### A worked example: setting the density of ZrN (rock salt) through the biaxial strain in the (001) plane

In this example we ask at which biaxial strain in the (001) plane the density of ZrN (rock salt) reaches 7.061 g/cm³, within 0.030 g/cm³. We answer the question with calculations using r2SCAN in the unnamed code. The available settings are limited to -3, -1.5, 0, +1.5 and +3 %, and the answer must be sought among these.

To begin with, we try 0 %, and the result is 7.247 g/cm³.

Our result is too high, and we use what is known to decide the next step. As stretching a crystal usually lowers its density, the appropriate setting is +1.5 %. With it we obtain 7.077 g/cm³.

The result meets the target of 7.061 g/cm³ within the tolerance, and no further runs are needed.